One at a time, 10 crystals that contain magnesium are examined with PET-MAD-S 1.6 in UPET 0.3.1 to find a crystal whose shear modulus comes to 45.42 GPa, within 0.50 GPa.

Earlier calculations provide the volume per atom of each candidate, as listed below.

| candidate | volume per atom (Å³) |
|---|---|
| Na2Mg2CS (P4mm) | 18.2 |
| MgAu (CsCl type) | 17.6 |
| MgAl2AgAu2 (P-3m1) | 16.9 |
| Li3Mg (Fm-3m) | 20.9 |
| Mg2Zn3BeTe6 (P3m1) | 29.2 |
| Ca3MgC4N8 (R-3m) | 13.6 |
| Ba2MgInSiGe (Cm) | 30.9 |
| MgZnCd2S4 (P3m1) | 23.2 |
| Li4Mg8Ga3Ag (Pm-3m) | 18.0 |
| MgZnO2 (Cm) | 11.8 |

The choice of candidates is guided by a trend seen in earlier results for crystals that contain magnesium, in which a larger volume per atom is mostly accompanied by a lower shear modulus.

1. Beginning with Li4Mg8Ga3Ag, the shear modulus is found to be 33.12 GPa.
2. Too low, then. Moving to a smaller volume per atom leads to MgZnO2 (11.8 Å³), for which the calculation returns 45.13 GPa.

The result identifies this crystal as the one sought, which concludes the search.